This section reports on a search for the biaxial strain in the (100) plane at which Cd2SnO4 (Pbam) attains a volume per atom of 12.396 Å³, with a tolerance of 0.030 Å³. All runs use PBEsol in VASP. Calculations can be carried out only at the following settings: -2.4, -1.2, 0, +1.2 and +2.4 %.

The initial run was made at 0 % and produced 12.743 Å³. Because stretching a crystal usually gives it more volume, a value that is too high indicates which side of the range to pursue. The run at -1.2 % was chosen on that basis and yields 12.572 Å³.

A straight line through the last two runs reaches the target at about -2.4 %. The nearest available setting is -2.4 %, which gave 12.403 Å³. This value agrees with the target of 12.396 Å³ within the tolerance, and the search ends here.